The aim is to identify the strain along [0001] under uniaxial stress for which LiBS2 (P3m1) exhibits a volume per atom of 14.20 Å³ within 0.02 Å³. The calculations employ LDA as implemented in Quantum ESPRESSO. The set of settings at which runs were possible comprises -2, -1, 0, +1 and +2 % and no others.

The first run, at 0 %, gives 14.30 Å³. The value obtained so far is too high. Since stretching a crystal usually gives it more volume, the next run used -1 %, which gave 14.20 Å³. At -1 %, the result of 14.20 Å³ satisfies the target of 14.20 Å³, concluding the search after two runs.